We search 9 crystals of space group P6/mmm that contain carbon for a volume per atom of 12.92 Å³. The tolerance is 0.30 Å³. Candidates are calculated one at a time with PBE in VASP.

The table gives the known mean atomic mass of each candidate:

```
candidate  mean atomic mass (u)
Hf3C4                        83
Sr2BiC3                      70
Zr2NbC2                      60
ZrNb2C3                      52
ZrC                          52
Ti4C3                        33
Hf4C                        145
Mg4C3                        19
KTe2C4                       49
```

Among crystals of space group P6/mmm that contain carbon, a higher mean atomic mass mostly goes with a larger volume per atom. Earlier results show this. It guides which candidate to try next.

1. Starting with KTe2C4, we obtain 21.00 Å³.
2. Too high. The next choice is Mg4C3, whose mean atomic mass is lower, at 19 u. Its result is 12.76 Å³.

This is the crystal we wanted. No further candidates are needed.